BaSrTi2O6 (Fm-3m): the biaxial strain in the (001) plane that gives a density of 5.31 g/cm³ within 0.02 g/cm³ is sought. Each run uses PBE in CP2K 2026.2. Runs are possible only at 0, +1.5, +3 and +4.5 %.

The first calculation, at 0 %, returns 5.42 g/cm³. As stretching a crystal usually lowers its density, a value that is too high calls for a step toward +3 %. That run gives 5.20 g/cm³.

Straight-line estimate: +1.5 %. Next run at +1.5 %, the nearest available, returns 5.31 g/cm³. That meets the target of 5.31 g/cm³ within tolerance. Search closed after three runs.